The objective was an effective electron mass of 0.28 mₑ, within 0.01 mₑ, from one of 12 crystals with the cubic perovskite structure. Candidates were calculated one after another in Quantum ESPRESSO with PBE.

The table below records the minimum direct gap of each candidate, as obtained in earlier calculations.

\begin{tabular}{lr}
\hline
candidate & minimum direct gap (eV) \\
\hline
CaZrO3 & 3.65 \\
CsCaF3 & 6.98 \\
MgZrO3 & 1.06 \\
SrZrO3 & 3.61 \\
BaZrO3 & 3.41 \\
KPbCl3 & 2.18 \\
RbPbBr3 & 1.77 \\
KMgF3 & 7.28 \\
BaLiF3 & 6.65 \\
HfPbO3 & 2.48 \\
LiPbI3 & 1.42 \\
SrHfO3 & 4.17 \\
\hline
\end{tabular}

Earlier results for crystals with the cubic perovskite structure showed that those with a larger minimum direct gap mostly had a larger effective electron mass. This trend was used to choose the next candidate.

A first calculation for SrHfO3 returned 0.49 mₑ. With the result too high, the search moved to a smaller minimum direct gap: MgZrO3 (1.06 eV), which gave 0.24 mₑ. By linear estimate, the target corresponded to a minimum direct gap of about 1.56 eV. LiPbI3 was the closest remaining match at 1.42 eV and gave 0.17 mₑ. The rule of thumb failed for LiPbI3, whose result moved further from the target. The minimum direct gap was clearly not the only influence, and the search proceeded. To bring the value up, a larger minimum direct gap was needed. BaZrO3, at 3.41 eV, was calculated and returned 0.51 mₑ. A straight line through the last two results put the target at a minimum direct gap of about 2.06 eV. Of the remaining candidates, KPbCl3 came nearest (2.18 eV) and gave 0.28 mₑ. This crystal matched the requirement, and the search ended after five runs.